This record covers a search among 10 crystals of space group P1 that contain phosphorus for a band gap of 1.14 eV within 0.05 eV. The band gap of each candidate was calculated individually, using HSE06 in VASP 6.6.1. The geometries used were taken from prior relaxations with r2SCAN.

For all candidates, the mean atomic mass was available beforehand, as listed below.

| candidate | mean atomic mass (u) |
|---|---|
| Al2In4SbAs3P2 | 76.81 |
| Al3Ga3As4P2 | 54.31 |
| AlIn3As2P2 | 72.90 |
| Zn4AsPH2O10 | 29.41 |
| Al2GaSbAsP | 58.56 |
| Cd2GeSnAsP3 | 73.00 |
| Zn4Sn4Sb2AsP5 | 75.60 |
| Al2GaInSbP3 | 56.65 |
| Al4Ga2Sb3AsP2 | 62.46 |
| Nb2AsP | 72.93 |

Earlier results for crystals of space group P1 that contain phosphorus showed that those with a higher mean atomic mass mostly had a smaller band gap. This trend was used to choose the next candidate.

Run one was done for Al4Ga2Sb3AsP2 and gave 1.58 eV.

With the result too high, the search moved to a higher mean atomic mass: AlIn3As2P2 (72.90 u), which gave 1.47 eV.

To bring the value down, a higher mean atomic mass was needed. Al2In4SbAs3P2, at 76.81 u, was calculated and returned 1.06 eV.

A linear estimate from the last two results placed the target near a mean atomic mass of 76.05 u. The closest remaining candidate, Zn4Sn4Sb2AsP5 at 75.60 u, returned 0.97 eV.

The result for Zn4Sn4Sb2AsP5 moved away from the target, contrary to the rule of thumb, so the mean atomic mass was not all that counted. The search continued. Since the value fell short of the target, Cd2GeSnAsP3 was chosen for its lower mean atomic mass of 73.00 u. The result was 1.16 eV.

This crystal matched the requirement, and the search ended after five runs.